Screening of crystals that contain aluminium for a target longitudinal speed of sound

Which of 11 crystals that contain aluminium has a longitudinal speed of sound of 3.9 km/s, within 0.1 km/s? Candidates were calculated one at a time using r2SCAN in GPAW 26.7.0. The table below records the volume per atom of each candidate, as obtained in earlier calculations.

| candidate | volume per atom (Å³) |
|---|---|
| LiAlCd2Te4 (I-42m) | 32.54 |
| AlInP2 (P-4m2) | 22.96 |
| Zn2AlAgS4 (I-42m) | 20.34 |
| Al4As3P (P-4m2) | 22.32 |
| LiAlGe (half-Heusler) | 17.88 |
| AlGaAg2S4 (I-4) | 21.49 |
| Al2AsP (Pmn2_1) | 21.73 |
| MgAl (P4/mmm) | 18.89 |
| NaAl2AgSe4 (I-4) | 25.51 |
| GaAlAs2 (I-42d) | 22.93 |
| Al4SbAsP2 (P-42m) | 23.18 |

Among crystals that contain aluminium, earlier data showed volume per atom and longitudinal speed of sound mostly moving in opposite directions: a larger volume per atom usually meant a lower longitudinal speed of sound. Candidates were picked accordingly.

1. The first candidate was AlGaAg2S4, with a longitudinal speed of sound of 4.8 km/s.
2. Too high. The next candidate, Al4SbAsP2, had a larger volume per atom (23.18 Å³) and gave 6.4 km/s.
3. Against expectation from the volume per atom, the result for Al4SbAsP2 moved away from the target. The search was continued. Since the value exceeded the target, LiAlCd2Te4 was chosen for its larger volume per atom of 32.54 Å³. The result was 3.3 km/s.
4. With the result too low, the search moved to a smaller volume per atom: NaAl2AgSe4 (25.51 Å³), which gave 4.0 km/s.

This crystal matched the requirement, and the search ended after four runs.